For Ga4In3Sb4As3 (R3m), a volume per atom of 28.88 Å³ is wanted, within 0.03 Å³. The strain along [0001] under uniaxial stress that gives it is found from MACE-MPA-0+D3(BJ) calculations in MACE. The runs are limited to -1.5, 0, +1.5 and +3 %.

The search is started at 0 %. The result is 28.68 Å³.

The present value is too low. The side to search is set by a known relation: stretching a crystal usually gives it more volume. Accordingly +1.5 % is used. It yields 28.90 Å³.

This is within the tolerance, and the search ends.